For 8 crystals of three elements, the electronic permittivity is not yet known. The crystal that reaches 2.840, within 0.100, is located by calculating the candidates successively with PBEsol in VASP.

Previous calculations have established the minimum direct gap of all candidates. The values are collected in the table that follows.

```
candidate,structure,minimum direct gap (eV)
BaCO3,Pnma,4.4
Li8PbO6,R-3,2.7
HfTi3O8,P-42m,2.5
LaH3O3,P6_3,4.0
NaNbO3,R3m,3.2
BaSrF4,P4/nmm,6.8
SrCO3,R-3c,4.8
CdSeO4,Pmn2_1,2.2
```

Within crystals of three elements, earlier calculations show that a lower electronic permittivity mostly accompanies a larger minimum direct gap. Candidates are chosen with this in mind.

LaH3O3 is calculated first and gives 3.536. The value lies above the target. The search therefore turns to SrCO3, whose minimum direct gap of 4.8 eV is larger, and obtains 2.671. The last two results, joined by a straight line, suggest a minimum direct gap of about 4.6 eV. Among the candidates not yet calculated, BaCO3 (4.4 eV) is closest. It gives 2.892. Its value lies within the tolerance, and this crystal is accordingly the one that was sought. The search required three runs.